Setting the volume per atom of NaAuRe2O8 (I-4) by adjusting the pressure

I want the pressure at which NaAuRe2O8 (I-4) has a volume per atom of 13.134 Å³, to within 0.070 Å³. To find it, I run r2SCAN calculations in the unnamed code. Only the following settings can be computed: 0, 1.5, 3, 4.5 and 6 GPa.

A first run at 0 GPa yields 13.918 Å³.
With the value too high, I use the fact that pressure lowers the volume per atom and pick 3 GPa next. This gives 13.103 Å³.
With this I have met the target of 13.134 Å³ after two runs.
I estimate by interpolation between the runs that exactly 13.134 Å³ corresponds to about 2.89 GPa.